Selecting one of the crystals that contain germanium by its bulk modulus

A crystal with a bulk modulus of 50 GPa, within 6 GPa, is sought among 11 crystals that contain germanium. One candidate at a time is calculated with PBEsol in the unnamed code.

The table below gives the volume per atom of each candidate. All values come from earlier calculations.

| candidate | structure | volume per atom (Å³) |
|---|---|---|
| Hg2GeSnAs4 | I-4 | 26.6 |
| Cu7Ge | Fm-3m | 11.7 |
| Pt4SiGe | P4/mmm | 15.9 |
| TaNbGe | I4/mmm | 17.0 |
| AlFe6Ge2 | P-62m | 11.8 |
| TiTaGe | P-62m | 16.0 |
| GeSnO4 | P2_1/c | 9.9 |
| Sr2Al3Ge3PbH3 | R3 | 18.8 |
| LaYSiGeO7 | P1 | 14.1 |
| TiWSi2Ge2 | P4mm | 14.4 |
| Co5Si3Ge2 | P4/mmm | 11.0 |

Earlier results are available for crystals that contain germanium. They show that the bulk modulus mostly falls as the volume per atom rises, so a larger volume per atom points to a lower bulk modulus. This guides the selection.

The first candidate is AlFe6Ge2, with a bulk modulus of 171 GPa.

Since the value is too high, Sr2Al3Ge3PbH3 is taken next for its larger volume per atom of 18.8 Å³. The result is 52 GPa.

The result agrees with the target of 50 GPa within the tolerance. This crystal is the one looked for.